Finding a crystal with a given volume per atom among crystals that contain silicon

We have 14 crystals that contain silicon. We look for one with a volume per atom of 21.46 Å³, within 0.60 Å³. Each candidate is calculated separately with PBE, using VASP. We start from the mean atomic mass, which is known for all candidates:

```
candidate            mean atomic mass (u)
Si2C3 (P4/mmm)                      18.44
Si3C2 (R-3c)                        21.66
Zr3Si (Fm-3m)                       75.44
Si3B (Pmmn)                         23.77
Ba3Si (Cu3Au type)                 110.02
Mg2SiN2 (P-3m1)                     20.94
Zr4Si3 (I-43d)                      64.16
TiSi2 (cubic Laves)                 34.68
Si6Ge (Amm2)                        34.45
SiP5 (P4/mmm)                       30.49
BeSiSb2 (R3m)                       70.15
ZrSi7 (P4/mmm)                      35.98
Ca2TiSiP4 (P-42m)                   35.00
ScSiS3 (P4mm)                       33.84
```

What do earlier results tell us? For crystals that contain silicon, the volume per atom is mostly larger when the mean atomic mass is higher. We pick candidates with this in mind.

The search begins with Ba3Si, which gives 39.99 Å³. The result lies above the target. So we turn to Ca2TiSiP4, which has a lower mean atomic mass of 35.00 u. Its value is 25.63 Å³. The value is above the target. The next candidate should have a lower mean atomic mass. We take Mg2SiN2, whose mean atomic mass is 20.94 u. The result is 10.82 Å³. Draw a straight line through the last two points. It meets the target near a mean atomic mass of 31.04 u. The closest remaining candidate is SiP5 (30.49 u). The result is 18.65 Å³. A linear estimate from the last two results gives a mean atomic mass of about 33.92 u. Among the crystals left, ScSiS3 is nearest, at 33.84 u. There we get 21.10 Å³. This crystal meets the target of 21.46 Å³. We stop after five runs.